This search covers 10 crystals that contain silver, and the aim is a Fermi velocity of 1.91 ×10⁵ m/s within 0.30 ×10⁵ m/s. Candidates are calculated one by one with PBE+D3(BJ) in VASP.

For every candidate, the known mean atomic mass is given in the following table.

```
candidate	structure	mean atomic mass (u)
GaAgSeS	R3m	72.16
AgSn	P4/mmm	113.29
InAgBi	Imm2	143.89
CdAg2Pb	F-43m	133.84
InAg3	Cu3Au type	109.61
ScAgSeO	Pmm2	61.95
AgSn3	P-3m1	116.00
CuAgF2	P4/mmm	52.35
LiAg2Bi	Heusler	107.92
AlAgTe2	Amm2	97.51
```

Guiding the choice is a trend seen in earlier results for crystals that contain silver, where a higher mean atomic mass mostly goes with a higher Fermi velocity.

The search opens with AgSn, which gives 11.72 ×10⁵ m/s. Too high. Next comes CuAgF2, whose mean atomic mass is lower, at 52.35 u, and its result is 1.74 ×10⁵ m/s. Its value matches the target of 1.91 ×10⁵ m/s within the tolerance, so the search ends here.